Searching point defects in crystals that contain vanadium for a target defect formation energy

Among 13 point defects in crystals that contain vanadium, which one has a defect formation energy of 4.3 eV, within 0.2 eV? We calculate the defect formation energy one candidate at a time with r2SCAN in VASP.

Here is the maximum shift of a host atom for each candidate, taken from earlier calculations:

```
candidate  crystal structure                                      defect  max. shift of a host atom (Å)
Ti5V3Si8                Cmmm  Ti vacancy (site 1 of 3), cell of 31 atoms                            0.1
RbVBr3              P6_3/mmc                Rb vacancy, cell of 29 atoms                            0.1
TiVO3                    R3c                Ti vacancy, cell of 39 atoms                            0.2
ZrV2             cubic Laves            H interstitial, cell of 25 atoms                            0.1
TaNb2VO8                Cmm2  Nb vacancy (site 2 of 2), cell of 23 atoms                            0.4
VB2                   P6/mmm            N interstitial, cell of 25 atoms                            0.2
Nb2VCN2               I4/mmm          Nb-on-V antisite, cell of 30 atoms                            0.1
TaVN                  P4/nmm          V-on-Ta antisite, cell of 24 atoms                            0.0
TiVC2                   R-3m            C interstitial, cell of 29 atoms                            0.5
Ti3V2Si3            P6_3/mcm          Ti-on-V antisite, cell of 32 atoms                            0.0
MgV2O6                  C2/m   O vacancy (3-fold site), cell of 26 atoms                            0.3
NbVC                    P3m1                 V vacancy, cell of 26 atoms                            0.1
VIr3                  I4/mmm          Ir-on-V antisite, cell of 32 atoms                            0.0
```

For point defects in crystals that contain vanadium, earlier results show that the maximum shift of a host atom and the defect formation energy mostly rise together, with a larger maximum shift of a host atom going along with a higher defect formation energy, and that guides the search.

1. We start with the Ti vacancy in Ti5V3Si8, and its defect formation energy comes out as 1.6 eV.
2. We're below the target, so we pick the O vacancy in MgV2O6, whose maximum shift of a host atom of 0.3 Å is larger. That gives 4.5 eV.

This is the one we wanted, and the search ends after two runs.